Calculations with LDA in GPAW 26.7.0 were used to find the biaxial strain in the (0001) plane at which the band gap of ScGeSnSbSe5 (P3m1) came to 0.601 eV, to within 0.007 eV. Structural relaxation had been done beforehand with rVV10. Runs were available for -2, -1, 0, +1 and +2 %, and only for these.

A first run was made at -1 %. It gave 0.377 eV. The first value fell short of the target, and a second run at 0 % was needed to find the direction. It gave 0.491 eV. The straight line through the last two points crossed the target at about +1.0 %. At +1 %, the nearest setting, the result was 0.585 eV. The step had been in the right direction but too short. The next run, at +2 %, went further and gave 0.602 eV. With this the target of 0.601 eV was met within the tolerance, and the search stopped. An interpolation between the runs placed exactly 0.601 eV near +1.94 %.